Screening crystals of space group C2 for a given band gap

We searched 14 crystals of space group C2 for one with a band gap of 1.103 eV, to within 0.200 eV. Candidates were calculated one after the other with HSE06 in the unnamed code. The crystal structures used here had been relaxed beforehand with PBEsol. The mean atomic mass of every candidate is known in advance and is listed below.

\begin{tabular}{lr}
\hline
candidate & mean atomic mass (u) \\
\hline
LaYNb2O8 & 45.1 \\
Cd2Si2Sb3P & 84.7 \\
GeC3O8 & 19.7 \\
TiC3O8 & 17.7 \\
V2ZnO6 & 29.3 \\
Na8Ti3SnO12 & 26.6 \\
RbCuH2O2 & 30.5 \\
Si6Ge7Sn & 56.8 \\
Si2SnO6 & 30.1 \\
CsCuH2O2 & 38.4 \\
KCuH2O2 & 22.8 \\
Ag5Sn & 109.7 \\
Cd2Ge2Sb3P & 95.8 \\
NaCuH2O2 & 20.1 \\
\hline
\end{tabular}

Among crystals of space group C2, a higher mean atomic mass mostly goes with a smaller band gap, according to earlier results. This guides which candidate to try next.

The search begins with NaCuH2O2. Its band gap is 3.637 eV.

Too high a value calls for a higher mean atomic mass. The next candidate is LaYNb2O8, at 45.1 u, and it gives 5.128 eV.

The result for LaYNb2O8 moved away from the target, against the rule of thumb, so the mean atomic mass is not all that matters here. The search continues nonetheless. Since the result is too high, we moved to a higher mean atomic mass and calculated Cd2Ge2Sb3P (95.8 u), obtaining 0.455 eV.

The linear estimate based on the last two results is a mean atomic mass of about 88.8 u. We therefore calculated Cd2Si2Sb3P, whose mean atomic mass of 84.7 u is the closest among those left, and obtained 1.122 eV.

With this result, the crystal is identified after four runs.